Finding the biaxial strain in the (0001) plane that gives Al3Ga3AsP5 (P3m1) a chosen density

Below, the biaxial strain in the (0001) plane is varied for Al3Ga3AsP5 (P3m1) until its density lies within 0.004 g/cm³ of 3.505 g/cm³. The calculations were done in VASP with PBEsol. Results can be looked up for the settings -0.5, 0, +0.5 and +1 %, but not for any intermediate setting.

The search begins with a run at +1 %. The result is 3.425 g/cm³. We know that stretching a crystal usually lowers its density. With the value too low, the next run uses 0 % and gives 3.479 g/cm³. The last two runs, joined by a straight line, point to about −0.48 %. The nearest available setting is −0.5 %. It gives 3.506 g/cm³. That is close enough to the target of 3.505 g/cm³, and the search ends after three runs.